Target: strain normal to the plane of RuSb2 (Pnnm) equal to -0.943 % within 0.100 %, varying biaxial strain in the (001) plane. Method PET-MAD-S 1.6+D3(BJ), code UPET. The setting can only take the values -2.4, -1.2, +1.2 and +2.4 %.

The initial calculation at +1.2 % gives -0.479 %. Current result: too high. A crystal that is stretched in a plane usually gets thinner across it, so the correction points one way, and +2.4 % is the next run. It gives -0.958 %.

That is close enough to -0.943 % to be within the tolerance, so no further runs are needed. Interpolated between the runs, -0.943 % exactly corresponds to about +2.36 %.